To find which of 12 crystals that contain vanadium reaches a bulk modulus of 166 GPa (within 7 GPa), I calculated candidates one after the other using SevenNet-0 in SevenNet.

For each candidate, the formation energy is known from previous calculations:

| candidate | structure | formation energy (eV/atom) |
|---|---|---|
| TaNb2VN4 | P4/mmm | −0.90 |
| VSiGe | I4mm | −0.26 |
| VW2N3 | P-6m2 | −0.52 |
| Nb2VNi | Ama2 | −0.04 |
| V10Si3Sn3 | P-62m | −0.17 |
| NbV5Pt2 | P-4m2 | −0.40 |
| HfVMoC2 | R3m | −0.48 |
| VMn2Sn | Heusler | −0.03 |
| VNi4Si10 | R-3m | −0.33 |
| VMo2N3 | P-3m1 | −0.70 |
| HfVIr6 | Fm-3m | −0.59 |
| Zr2V2WMo | C2/m | −0.14 |

For crystals that contain vanadium, previous results suggest that the formation energy and the bulk modulus mostly move in opposite directions. Candidates with a higher formation energy should therefore have a lower bulk modulus, and I chose on that basis.

HfVIr6 came first and gave 293 GPa. To bring the value down, I chose Zr2V2WMo, with a higher formation energy of −0.14 eV/atom, and it gave 169 GPa. This one fits, and the search ended after two runs.